Which of 13 crystals that contain magnesium has an effective electron mass of 0.12 mₑ within 0.03 mₑ? The effective electron mass is calculated with r2SCAN in VASP 6.6.1, one candidate at a time. The structures had been relaxed with PBEsol before these calculations. The table lists the band gap of each candidate from previous calculations.

```
candidate,structure,band gap (eV)
NaMgHBr2,Pmmm,4.4
Mg3ZnTe4,Cm,2.2
MgCdSn2O6,R3,2.4
BaMgZrHfO6,Pmmm,2.7
Mg2SiGeO6,R3,5.4
MgZn3Cd4Te8,I-4m2,1.5
Mg3Te2Se,P-3m1,1.0
MgZnAl4O8,F-43m,5.2
MgGeO3,R32,3.7
Mg2CdC3N6,C2/m,3.4
Mg2VBO6,R3,3.3
Mg2ZnAl2Si3N8,Pm,2.6
MgO,wurtzite,4.1
```

Previous results for crystals that contain magnesium link a larger band gap mostly to a larger effective electron mass, and the choice is based on this. For the first candidate, MgGeO3, the effective electron mass is 0.33 mₑ. Since the result is too high, we turn to a smaller band gap and take Mg2CdC3N6 (3.4 eV). It gives 1.04 mₑ. The result for Mg2CdC3N6 moved away from the target, against the rule of thumb, so the band gap is not all that counts. The search continues. Since the result is too high, we turn to a smaller band gap and take Mg3ZnTe4 (2.2 eV). It gives 0.21 mₑ. The value exceeds the target, so MgZn3Cd4Te8, with a smaller band gap of 1.5 eV, comes next and gives 0.12 mₑ. This crystal matches the target of 0.12 mₑ within tolerance and is the one sought, found after four runs.